The search covers 11 crystals of three elements. The target is a maximum instantaneous d-shell moment of 1.604 μB with a tolerance of 0.050 μB, and each candidate is calculated singly with PBEsol+DMFT in w2dynamics. Before these calculations, all structures had been relaxed with r2SCAN. The calculations assume a paramagnet at 600 K.

The maximum lasting d-shell moment of every candidate is known from earlier calculations. The following table collects these values.

| candidate | structure | max. lasting moment of a d shell (μB) |
|---|---|---|
| Ta3NbAl12 | Im-3m | 0.18 |
| TiFeO3 | R-3 | 3.81 |
| TiV3Cr8 | P-4m2 | 0.27 |
| ZrZnNi4 | F-43m | 0.07 |
| V6CoRh | Pm-3 | 0.18 |
| CoAuSn4 | P4/mmm | 0.16 |
| MgTiPt2 | P4/mmm | 0.28 |
| Ru2WMo | P4/mmm | 0.14 |
| ZrTi3C4 | Cmmm | 0.00 |
| ZnNiSb | half-Heusler | 0.04 |
| Fe2Sn3Pb | Fmm2 | 1.72 |

In crystals of three elements, the maximum instantaneous d-shell moment has mostly increased with the maximum lasting d-shell moment in earlier results. The search relies on this tendency when choosing candidates.

For the first candidate, ZnNiSb, the maximum instantaneous d-shell moment is 0.920 μB.

The value falls short of the target, so the search moves to a larger maximum lasting d-shell moment. The next candidate, Fe2Sn3Pb, has 1.72 μB. It yields 2.290 μB.

The target lies below this value. The next crystal should have a smaller maximum lasting d-shell moment, and MgTiPt2, at 0.28 μB, is chosen. Its result is 1.609 μB.

This crystal is therefore the one sought, and the search ends.